Target: a volume per atom of 51.4 Å³, within 1.0 Å³. Candidates: 10 crystals that contain caesium. Each is calculated in turn with PBE in VASP.

The candidates and their known mean atomic masses are as follows.

| candidate | structure | mean atomic mass (u) |
|---|---|---|
| CsRb3Tb | R-3m | 110 |
| CsH5 | Cmmm | 23 |
| CsBr | rock salt | 106 |
| Cs3HS | Pm-3m | 86 |
| CsI3 | Im-3m | 128 |
| CsGe3Cl | Pm-3m | 77 |
| CsRh2 | cubic Laves | 113 |
| CsCl3 | Cu3Au type | 60 |
| CsC | P6_3/mmc | 72 |
| CsAs2 | F-43m | 94 |

Among crystals that contain caesium, a higher mean atomic mass mostly goes with a larger volume per atom. Earlier results show this. The search uses it as a guide.

The search starts with CsH5. The calculated volume per atom is 12.8 Å³.

The last result is too low. A crystal with a higher mean atomic mass is next. This is CsC, with a mean atomic mass of 72 u. It gives 30.8 Å³.

A linear estimate from the last two results gives a mean atomic mass of about 128 u. The closest remaining candidate is CsI3, with 128 u. Its result is 51.3 Å³.

This is the crystal looked for. The search concludes.